The task is to pick, from 10 single layers that contain tellurium, a crystal whose maximum atomic spin moment is 2.788 μB, give or take 0.080 μB. Each candidate is calculated in turn with PBE, using GPAW 26.7.0. The atomic positions and cell shapes come from an earlier relaxation with PBEsol.

The table below lists the density of states near the Fermi level of each candidate, known from earlier calculations.

```
candidate  DOS within 0.2 eV of the Fermi level (states/eV per atom)
HfVTe2Se2                                                      0.478
MnFeTe2                                                        0.609
VTeSe                                                          0.301
CoBi2Te4                                                       0.384
NbVTe4                                                         0.510
VFeTe2S2                                                       0.421
FeRuTeC                                                        0.805
MoGeTe3                                                        0.520
CrWSn2Te6                                                      0.752
CrWGe2Te6                                                      0.465
```

Earlier results for single layers that contain tellurium show that those with a higher density of states near the Fermi level mostly have a larger maximum atomic spin moment as well. We can use this to guide our choice among the candidates.

We start with HfVTe2Se2, whose maximum atomic spin moment comes out as 1.365 μB. Too low, so next comes CrWSn2Te6 with a higher density of states near the Fermi level of 0.752 states/eV per atom, giving 2.744 μB. That is within the tolerance, which means we have found the crystal we wanted.